We want to find the biaxial strain in the (0001) plane at which Ta2NbN3 (R32) has a volume per atom of 11.014 Å³, allowing a tolerance of 0.030 Å³. The calculations use r2SCAN in GPAW. The calculations are restricted to the following settings: 0, +1.2, +2.4 and +3.6 %.

The first run, at +2.4 %, gives 11.240 Å³. With the value too high, the choice of the next setting follows from the fact that stretching a crystal usually gives it more volume. Accordingly, +1.2 % is tried next, and it yields 11.017 Å³. Since this matches the target of 11.014 Å³ within the tolerance, no further runs are needed.